Aim: find the pressure at which Mn2FeTe3 (R-3c) has a maximum atomic spin moment of 2.8 μB, within 0.1 μB, using PBE in SIESTA 5.4.2. Relaxation of the structures was done earlier with PBEsol, not with the method used here. Settings are limited to 0, 2, 4 and 8 GPa.

A first run at 0 GPa yields 3.3 μB.

Because the first run already sits at the end of the available range and its result is too high, the search continues on the one remaining side with 2 GPa, which yields 2.8 μB. With this result inside the tolerance, the search is complete.